For La2In (P6_3/mmc), the biaxial strain in the (0001) plane is varied until the mean nearest-neighbour distance equals 3.3627 Å within 0.0020 Å. Each run is an r2SCAN calculation in VASP. The set of permitted settings is 0, +1, +2 and +3 %. Runs outside this set are not possible.

Starting at +1 %, the calculation gives 3.3782 Å.

Status: too high. Because stretching a crystal usually moves its atoms apart, the search moves to 0 %, which yields 3.3637 Å. This satisfies the tolerance, so no further runs are needed. Total: two runs.